# Search for a specified minimum direct gap among crystals that contain germanium

Calculations with LDA in GPAW 26.7.0 are used to search 17 crystals that contain germanium for a minimum direct gap of 1.3 eV, within 0.1 eV. One candidate is calculated at a time. Prior to these calculations, all structures were relaxed with PBE.

The mean atomic masses of the candidates are known beforehand and are tabulated below.

```json
[
  {"candidate": "Si5GeN8 (Pm)", "mean atomic mass (u)": 23.22},
  {"candidate": "Ti3GeO8 (P2/m)", "mean atomic mass (u)": 28.69},
  {"candidate": "GeSnO4 (P2_1/c)", "mean atomic mass (u)": 42.56},
  {"candidate": "HfGe3F10 (Pmmm)", "mean atomic mass (u)": 41.88},
  {"candidate": "Si4GeSnO12 (C2)", "mean atomic mass (u)": 27.54},
  {"candidate": "ZrHfGe2O8 (I-4)", "mean atomic mass (u)": 45.25},
  {"candidate": "ZrGeO4 (P4/nbm)", "mean atomic mass (u)": 37.98},
  {"candidate": "Hf3GeO8 (P2/m)", "mean atomic mass (u)": 61.34},
  {"candidate": "GeSn3O8 (Cmmm)", "mean atomic mass (u)": 46.40},
  {"candidate": "Si3GeO8 (C2)", "mean atomic mass (u)": 23.74},
  {"candidate": "GaAuGeSe4 (I-4)", "mean atomic mass (u)": 93.60},
  {"candidate": "TiGeO4 (P-42_1m)", "mean atomic mass (u)": 30.75},
  {"candidate": "MgGeO3 (R-3)", "mean atomic mass (u)": 28.99},
  {"candidate": "SiGeO4 (P2_1)", "mean atomic mass (u)": 27.45},
  {"candidate": "ZnGeN2 (P2_1/c)", "mean atomic mass (u)": 41.51},
  {"candidate": "Si2GeN4 (P2_1/m)", "mean atomic mass (u)": 26.40},
  {"candidate": "Ti2GeO6 (C222)", "mean atomic mass (u)": 29.37}
]
```

Among crystals that contain germanium, a higher mean atomic mass has in earlier results mostly gone with a smaller minimum direct gap. The choice of candidates is guided accordingly.

A first calculation, for GeSnO4, gives 0.6 eV. The result lies below the target, so TiGeO4 is taken next because of its lower mean atomic mass of 30.75 u. It gives 1.3 eV. This crystal matches the target of 1.3 eV within the tolerance. The search ends after two runs.